The aim was to find the strain along [100] under uniaxial stress for which the mean nearest-neighbour distance of Ga3AlN4 (Pmc2_1) equals 1.9290 Å to within 0.0009 Å. To this end, PBE calculations were run with VASP. The accessible settings are restricted to -3, -1.5, 0, +1.5 and +3 %, and no runs are possible at any other value.

The starting point was 0 %, for which 1.9342 Å was found.

A value that is too high has been obtained up to this point. Since stretching a crystal usually moves its atoms apart, the setting −1.5 % is selected next, and the result is 1.9287 Å. The tolerance is met, and the search is concluded with two runs in total.